Searching films with (10-10) faces for a target density of states near the Fermi level

The target is a density of states near the Fermi level of 0.25 states/eV per atom, within 0.04 states/eV per atom, and the candidates are 10 films with (10-10) faces. Calculations with r2SCAN in VASP are run for one candidate after another.

Before the search begins, the mean nearest-neighbour distance of each candidate is taken from earlier calculations and listed in the table that follows.

| candidate | crystal structure | film | mean nearest-neighbour distance (Å) |
|---|---|---|---|
| ZrOs2(10-10) | P6_3/mmc | 13.4 Å | 2.651 |
| ZrAlNi(10-10) | P-62m | 5.9 Å | 2.521 |
| NiCuSb2(10-10) | P-3m1 | 7.0 Å | 2.507 |
| Mg2Sc(10-10) | P6_3/mmc | 5.5 Å | 3.114 |
| NiS(10-10) | NiAs type | 5.9 Å | 2.301 |
| Zr2TaC3(10-10) | P-3m1 | 8.4 Å | 2.165 |
| RhB(10-10) | NiAs type | 5.8 Å | 2.048 |
| Ta2NbP3(10-10) | P-62m | 14.8 Å | 2.504 |
| Hf(10-10) | hcp | 10.9 Å | 3.101 |
| Sr(10-10) | hcp | 14.5 Å | 4.223 |

For films with (10-10) faces, earlier results indicate that the density of states near the Fermi level is mostly higher where the mean nearest-neighbour distance is larger. The search uses this to decide which candidate to try. The first calculation is for Sr(10-10). Its density of states near the Fermi level comes out as 1.38 states/eV per atom. To bring the value down, the next candidate should have a smaller mean nearest-neighbour distance. The choice is ZrOs2(10-10), at 2.651 Å, which gives 1.05 states/eV per atom. Since the value is too high, a candidate with a smaller mean nearest-neighbour distance is chosen next. This is RhB(10-10), whose mean nearest-neighbour distance is 2.048 Å, and its result is 0.20 states/eV per atom. From the last two points, a straight line predicts a mean nearest-neighbour distance of roughly 2.083 Å. The nearest remaining crystal is Zr2TaC3(10-10), with 2.165 Å. It yields 0.32 states/eV per atom. The search ends here without a match. Judging by the results so far and the rule that guided the search, the wanted crystal should have a mean nearest-neighbour distance between 2.048 Å and 2.165 Å, yet none of the untried candidates falls in that range. The closest result came from RhB(10-10), at 0.20 states/eV per atom.